Using PBEsol in the unnamed plane-wave code, we searched for the share of In replaced by Al at which the mean nearest-neighbour distance of GaInAs2 (P-4m2) equalled 2.47 Å within 0.01 Å. Runs could be carried out only at 0, 33.3, 66.7 and 100 %, so the search was restricted to these settings.

The first run, at 100 %, gave 2.45 Å. With the first run at the end of the available range and its result too low, every remaining candidate lay on one side. We took 33.3 % next and obtained 2.49 Å. Treating the last two results as lying on a straight line gave an estimate of about 67 %, so the next run was made at 66.7 %, yielding 2.47 Å. The result was close enough to 2.47 Å, within the tolerance, and the search stopped here.